# Identifying a crystal of suitable net spin moment per atom among films that contain selenium

The task is to identify which of 14 films that contain selenium reaches a net spin moment per atom of 1.87 μB within 0.08 μB. Calculations with PBEsol in Quantum ESPRESSO treat one candidate at a time.

Earlier calculations provide the mean nearest-neighbour distance for all candidates. These values are collected below.

```
candidate          crystal structure                     film  mean nearest-neighbour distance (Å)
MnHgSeS(11-20)                  P3m1                    6.2 Å                                 2.39
Cr2SeO3(100)                       –   9 Å, Se at the surface                                 1.92
Ir3Ru3Se2O10(010)                  –  10 Å, Se at the surface                                 1.98
VSe(10-10)                 NiAs type                   15.8 Å                                 2.51
Cr3Te2Se(10-10)                    –  10 Å, Se at the surface                                 2.71
Ti3Se2O4(110)                      –   8 Å, Se at the surface                                 1.99
Mn2CrSe3(100)                   Immm                    5.6 Å                                 2.52
Mn2SeS(11-20)                   P3m1                    6.0 Å                                 2.33
Hf2V2SeO7(010)                     –  13 Å, Se at the surface                                 1.99
V5Se2O8(100)                       –  11 Å, Se at the surface                                 1.91
V2CoSe4(010)                    C2/m                    5.0 Å                                 2.32
MnSeO3(100)                     Pnma                    9.0 Å                                 1.81
Cu3SeO2(101)                       –   8 Å, Se at the surface                                 1.97
Ba2Mn2Se2OF2(100)             I4/mmm                    4.2 Å                                 2.40
```

Within films that contain selenium, earlier results link a larger mean nearest-neighbour distance to a larger net spin moment per atom in most cases. The candidates are chosen accordingly.

1. The search starts with MnHgSeS(11-20), whose net spin moment per atom comes out as 1.25 μB.
2. The result lies below the target. The search therefore moves to Cr3Te2Se(10-10), whose mean nearest-neighbour distance is larger at 2.71 Å, and obtains 1.89 μB.

This is the crystal that was looked for, and the search ends.